### Looking through crystals that contain aluminium for a given density

Which of 12 crystals that contain aluminium has a density of 2.390 g/cm³, within 0.100 g/cm³? To find out, the density is calculated with r2SCAN in GPAW 26.7.0 for one candidate at a time.

As a guide, the following table lists the known mean atomic mass of each candidate.

```
candidate           structure  mean atomic mass (u)
Li2AlRu                 F-43m                 35.48
TiAl6W                   Cmmm                 49.20
AlGa4Sb2As3                Cm                 77.42
Al3In                  I4/mmm                 48.94
Al5Cd3                   P2/m                 59.02
LaAlO3       cubic perovskite                 42.78
AlGaCu2Se4              P-3m1                 67.46
AlInSbP                  P3m1                 73.63
Al4As3P                    Cm                 45.46
ScAlP2                   P3m1                 33.47
Al3BP4                  P-43m                 26.96
TiAl3                    Cmmm                 32.20
```

We know from earlier results that, within crystals that contain aluminium, a higher mean atomic mass usually comes with a higher density, and we let this guide the choice.

1. For AlInSbP, the first candidate, the calculation yields 4.465 g/cm³.
2. This is too high, so the next candidate should have a lower mean atomic mass. We take Al4As3P, with a mean atomic mass of 45.46 u, and obtain 3.380 g/cm³.
3. Since the value is too high, we choose TiAl3, which has a lower mean atomic mass of 32.20 u. The calculation yields 3.349 g/cm³.
4. Too high. Following the rule of thumb, we move to a lower mean atomic mass and calculate Al3BP4 (26.96 u), which gives 2.463 g/cm³.

This is close enough to the target of 2.390 g/cm³, so this is the crystal we set out to find.